At what strain along [11-20] under uniaxial stress does the transverse strain of BN (P-6m2) come to -0.549 %, within 0.050 %? This is settled by calculations with GFN1-xTB in tblite 0.8.0. Calculations are available only at -3, -1.5, +1.5 and +3 %.

At +1.5 %, the first run yields -0.251 %. The value so far is too high. Since a crystal that is stretched in one direction usually shrinks across it, the next setting is +3 %, which gives -0.514 %. With this value inside the tolerance, no further runs are needed.